The question is which of 13 crystals that contain beryllium has a minimum direct gap of 5.024 eV, within 0.090 eV. The minimum direct gap is calculated with PBEsol in VASP, one candidate at a time. Earlier calculations give the volume per atom of each candidate, listed in the table below.

| candidate | structure | volume per atom (Å³) |
|---|---|---|
| Zn3BeO4 | I-42m | 10.347 |
| BeCd4Te5 | R3m | 31.769 |
| Be3Cd3SeS5 | Cm | 19.655 |
| Be2GeSnP4 | I-4 | 18.384 |
| Zn2BeSe3 | I-4m2 | 20.507 |
| VBe2BO6 | R3 | 8.713 |
| Be4CdTe5 | I-4m2 | 24.254 |
| Be5CdTe6 | P31m | 23.783 |
| K2Be2AsP | P-6m2 | 21.337 |
| Be4TeO7 | F-43m | 9.162 |
| BeAl2SiN4 | I-42m | 9.434 |
| Be3CdO4 | Pm | 9.471 |
| MgBe2N2 | P-3m1 | 7.582 |

Among crystals that contain beryllium, a larger volume per atom mostly goes with a smaller minimum direct gap, according to earlier results. The search uses this trend to pick the next candidate. First, Be2GeSnP4 is calculated, giving a minimum direct gap of 1.043 eV. The value is too low, which points to a smaller volume per atom. The next candidate, MgBe2N2 at 7.582 Å³, gives 5.045 eV. This crystal is the one sought, which ends the search after two runs.